I search for the thickness of a film with (10-10) faces that gives Sr3P2 (P-3m1) a band gap of 0.297 eV (tolerance 0.020 eV), calculating with HSE06 in the unnamed code. Structure relaxation was done earlier, with PBEsol. Runs are possible at 4.4, 8.8, 13.2 and 17.6 Å only, so I have to work with those points.

Run 1, at 4.4 Å, gives 0.000 eV. With the first run at an end of the range and its value too low, only settings on one side remain. I tried 13.2 Å and got 0.366 eV. The results at 4.4 Å and 13.2 Å bracket the target. I try 8.8 Å, in between, and get 0.306 eV. That is inside the tolerance, and I need no further runs.